The question is which of 11 crystals that contain sulfur has a longitudinal speed of sound of 4.7 km/s, within 0.1 km/s. I answer it by calculating the candidates one after another with PBEsol in the unnamed plane-wave code. Earlier calculations already provide the mean nearest-neighbour distance of each candidate. I list these values here.

| candidate | mean nearest-neighbour distance (Å) |
|---|---|
| La2TaNbS8 (C2) | 2.45 |
| ZnGa2CdCu2S6 (P1) | 2.29 |
| AlGa2Cu3S6 (C2/m) | 2.19 |
| MgCd2Hg3S6 (Cm) | 2.50 |
| Y4Cu4SeS3O4 (I4mm) | 2.29 |
| Zn3Hg3Se2S4 (P3m1) | 2.42 |
| SrAlGaS4 (P4/nbm) | 2.39 |
| Y2Cu2SeSO2 (Imma) | 2.31 |
| Mg2ZnHgTe3S (Cm) | 2.52 |
| NbVCS (R3m) | 2.20 |
| Ag2HgGeSe2S2 (Fmm2) | 2.39 |

I used a trend from earlier results for crystals that contain sulfur. Those with a larger mean nearest-neighbour distance mostly have a lower longitudinal speed of sound.

The first candidate is NbVCS, with a longitudinal speed of sound of 7.4 km/s. The value is above the target. I therefore chose La2TaNbS8, with its larger mean nearest-neighbour distance of 2.45 Å, and got 4.8 km/s. With this result, I have found the crystal I was looking for, after two runs.